The density of Al2O3 (R-3c) as a function of biaxial strain in the (0001) plane

At which biaxial strain in the (0001) plane does the density of Al2O3 (R-3c) reach 3.978 g/cm³, within 0.005 g/cm³? We answered this with calculations using PET-MAD-S 1.6 in UPET. The available runs are restricted to -0.5, 0, +0.5 and +1 %, and intermediate settings were not computed.

Starting at +0.5 %, we obtain 3.946 g/cm³. The value so far is too low, and since stretching a crystal usually lowers its density, the next run moved to 0 %, which gave 3.977 g/cm³. This lies within the tolerance around the target of 3.978 g/cm³, so the search ends after two runs.